Here the question is which of 13 crystals that contain tungsten reaches a mean nearest-neighbour distance of 2.4792 Å, within 0.0070 Å. We answer it by calculating one candidate after another with SevenNet-l3i5+D3(BJ) in SevenNet.

Each candidate's mean atomic mass is known in advance, as the following table shows.

```
candidate,structure,mean atomic mass (u)
In6WO12,R-3,56.0
W2Se3S,P3m1,106.1
WSe2,P6_3/mmc,113.9
W3MoS8,R3m,75.3
WMoSe2S2,P3m1,83.6
WSnS4,P-6m2,71.8
WSeS,P-3m1,98.3
WMoSe4,Cc,99.3
WMoTeSe3,P3m1,107.4
WSeS,P-6m2,98.3
W2Te3Se,P3m1,138.2
WMoSe4,P-6m2,99.3
WTeS,P-3m1,114.5
```

For crystals that contain tungsten, earlier results link a higher mean atomic mass to a larger mean nearest-neighbour distance in most cases, and the search relies on this link.

We begin with WMoSe4 (Cc) and obtain 2.5339 Å. Since the value is too high, the search moves to WSeS (P-6m2), whose mean atomic mass is lower at 98.3 u. Its result is 2.4751 Å. With this result, the search has found the crystal it looks for.